At which pressure does the band gap of Ba2CaTeO6 (Fm-3m) reach 4.15 eV, within 0.04 eV? Calculations with r2SCAN+SOC in the unnamed code answer this. For this question the available settings are 0, 3, 6 and 12 GPa. No other values can be computed.

A first run is made at 12 GPa. It gives 4.97 eV.

The search began at the edge of the available settings, where the result came out too high. This leaves one direction open, and the run with 6 GPa gives 4.60 eV.

Drawing a straight line through the two latest points puts the target at roughly -1.3 GPa. At 0 GPa, the nearest available setting, the result is 4.17 eV.

The target of 4.15 eV is met at 0 GPa, with a value of 4.17 eV, after three runs.